The question is which strain along [110] under uniaxial stress brings the density of FeSi (P2_13) to 6.56 g/cm³, within 0.01 g/cm³. Each run uses PBEsol in VASP. Available settings for runs: -1.5, 0, +1.5 and +3 %, and none in between.

Starting at +1.5 % gives 6.47 g/cm³. So far the result is too low, and stretching a crystal usually lowers its density. The search therefore moves to -1.5 %: 6.57 g/cm³. That meets the target of 6.56 g/cm³ within tolerance. The search stops here, after two runs. Between runs, interpolation places exactly 6.56 g/cm³ near -1.20 %.